This search asks at which pressure LaS (rock salt) reaches a mean nearest-neighbour distance of 2.9362 Å, within 0.0008 Å. GPAW with rSCAN supplies the values. Only the settings 0, 0.5, 1 and 1.5 GPa are available for a run, and the search stays within them.

The first run, at 0 GPa, gives 2.9419 Å.

So far the value is too high. We know that pressure usually brings the atoms closer together. This points to 0.5 GPa as the next setting, and it yields 2.9362 Å.

With this value inside the tolerance, no further run is needed.